The target is a volume per atom of 13.253 Å³ ± 0.020 Å³ for BaTiO3 (R3m). The biaxial strain in the (10-10) plane is varied, and each setting is evaluated with CHGNet 0.3.0+D3(BJ) in the chgnet package. No settings other than -1.6, -0.8, 0, +0.8 and +1.6 % are accessible in the calculations.

An initial calculation at 0 % resulted in 13.119 Å³.

It is known that stretching a crystal usually gives it more volume. Because the current value is too low, +0.8 % was chosen next, and it yielded 13.256 Å³. This lies within the tolerance, and the search was completed.